Using VASP 6.6.1 with r2SCAN, several runs were made to find the share of Na replaced by Mg at which NaAlSi (P4/nmm) has a distance to the site's neighbours of 3.246 Å, allowing a difference of 0.004 Å. Calculations can only be carried out at the following settings: 0, 6.25, 12.5 and 25 %.

A first run is made at 0 %, and it gives 3.319 Å. Since the first result was too high and it came from the setting at the very end of the range, the search had to move in the only direction left. This led to 6.25 %, which gave 3.268 Å. The last step went the right way but not far enough, so the next run goes further, to 12.5 %. This gives 3.258 Å. Following a straight line through the last two points, the target should be reached at about 20.0 %. At 25 %, the closest setting available, the result is 3.248 Å. This result is close enough to the target of 3.246 Å, and the search stops after four runs.